In this example, the question is which of 9 crystals of space group Cmm2 has a formation energy of -2.5880 eV/atom, within 0.0900 eV/atom. We calculate the formation energy for one candidate at a time, using LDA in SIESTA.

Since the mean nearest-neighbour distance of each candidate was calculated earlier, we can list it right away:

```
candidate,mean nearest-neighbour distance (Å)
Nb2WMoSi8,2.6141
Sc2Al3In3N8,1.9869
Zn2Hg3Pb3Se8,2.5833
Ta2WMoSi8,2.6116
Ta2NbMoC4,2.2073
ZrSiGe2O8,1.8460
HfSiGe2O8,1.8436
V2WMoSi8,2.5367
WSiGe2O8,1.8467
```

Among crystals of space group Cmm2, those with a larger mean nearest-neighbour distance have mostly shown a higher formation energy in earlier results. That rule guides the choice here.

As a first try, Sc2Al3In3N8 gives -1.3132 eV/atom. The value lies above the target. A crystal with a smaller mean nearest-neighbour distance is therefore next: HfSiGe2O8, whose mean nearest-neighbour distance is 1.8436 Å. It gives -2.6503 eV/atom. Here we have found the crystal we wanted, after two runs.